Crystals that contain nitrogen screened by electronic permittivity

Target: an electronic permittivity of 6.185 ± 0.200. Candidates: 12 crystals that contain nitrogen. Method: PBEsol, VASP, one candidate per run. Geometries were taken from a prior relaxation with PBE.

The table below lists the minimum direct gap of each candidate, taken from earlier calculations.

| candidate | minimum direct gap (eV) |
|---|---|
| Al2GaN3 (P3m1) | 2.779 |
| Mg2SiSnN4 (I-4) | 2.269 |
| ScAlN2 (P3m1) | 3.141 |
| GaN (wurtzite) | 1.673 |
| ScAlIn2N4 (P-42m) | 1.471 |
| ScAlB2N4 (P-42m) | 2.633 |
| AlN (wurtzite) | 3.954 |
| ScInN2 (R-3m) | 2.271 |
| GaN (NiAs type) | 1.351 |
| YAl2N3 (P3m1) | 2.570 |
| BN (wurtzite) | 8.139 |
| YScInN3 (P3m1) | 1.985 |

For crystals that contain nitrogen, previous results show that the electronic permittivity is mostly lower where the minimum direct gap is larger. The next candidate is chosen with this in mind. First to be calculated is ScInN2, with 9.351. This is too high, so a crystal with a larger minimum direct gap is taken next: AlN, with 3.954 eV. It gives 4.603. Estimate (straight line through the last two results): minimum direct gap about 3.393 eV. Nearest remaining: ScAlN2 (3.141 eV). Result: 5.945. On a linear estimate the target corresponds to a minimum direct gap of about 2.996 eV. Among those left, Al2GaN3 lies closest with 2.779 eV. Its result is 5.058. The outcome for Al2GaN3 runs counter to the expected tendency. Clearly more than the minimum direct gap matters here. The search is continued. Since the value lies below the target, YAl2N3 is chosen for its smaller minimum direct gap of 2.570 eV. Its result is 6.176. The crystal sought has thus been found, and the search is complete.